Finding the strain along [0001] under uniaxial stress that gives Ga2CS (R3m) a chosen volume per atom

At which strain along [0001] under uniaxial stress does the volume per atom of Ga2CS (R3m) reach 16.38 Å³, within 0.02 Å³? Calculations with PBEsol in GPAW 26.7.0 answer this. Runs can be made at -2, -1, 0, +1 and +2 % only.

The first run, at 0 %, gives 16.26 Å³.

The last result was too low. In general, stretching a crystal usually gives it more volume. This led to +1 % as the next setting, with a result of 16.38 Å³. The search ends at +1 %. The value there is 16.38 Å³, which meets the target.